Tuning the mean nearest-neighbour distance of C (diamond) by share of C replaced by Si

Calculations with PET-OMAD-S in UPET 0.3.1 are used to find the share of C replaced by Si that brings the mean nearest-neighbour distance of C (diamond) to 1.9831 Å, within 0.0400 Å. Calculations can be done at 0, 25, 62.5, 87.5 and 100 % and at no other setting.

At 87.5 %, the first run gives 2.1190 Å. With the value too high and the direction unknown after one run, the next run is at 25 %. It yields 1.6845 Å. By a linear estimate from the last two runs, the target lies at about 68 %. The next run is at 62.5 %, the nearest available setting, and gives 1.9877 Å. This is within the tolerance, and the search ends.